Calculations with PBEsol in GPAW, one candidate at a time, are to find which of 13 crystals of space group Cmmm has a formation energy of -0.84 eV/atom within 0.09 eV/atom.

The table below lists the mean nearest-neighbour distance of every candidate, taken from earlier calculations.

| candidate | mean nearest-neighbour distance (Å) |
|---|---|
| TlFe2 | 2.569 |
| AlCuCl4 | 2.334 |
| Al6Cu2Ru | 2.500 |
| TiSiO4 | 1.831 |
| Al7Ru | 2.730 |
| ZrSnS4 | 2.507 |
| Mn3Zn2Cd | 2.631 |
| ZrHfCo4Si4 | 2.352 |
| Zn7SnSe4S4 | 2.570 |
| Fe2CoAg | 2.446 |
| VCoO4 | 1.865 |
| ZnCd3Se4 | 2.648 |
| TaAsO4 | 2.004 |

Earlier results for crystals of space group Cmmm show that those with a larger mean nearest-neighbour distance mostly have a higher formation energy. The choice of candidate follows this rule.

Starting with Mn3Zn2Cd, the result is 0.23 eV/atom. Since the result lies above the target, the next candidate should have a smaller mean nearest-neighbour distance. The choice is AlCuCl4 (2.334 Å), giving -1.13 eV/atom. A straight line through the two latest results suggests a mean nearest-neighbour distance near 2.397 Å. The remaining crystal closest to it is ZrHfCo4Si4 (2.352 Å), with a result of -0.85 eV/atom. This crystal matches the target, and the search ends here.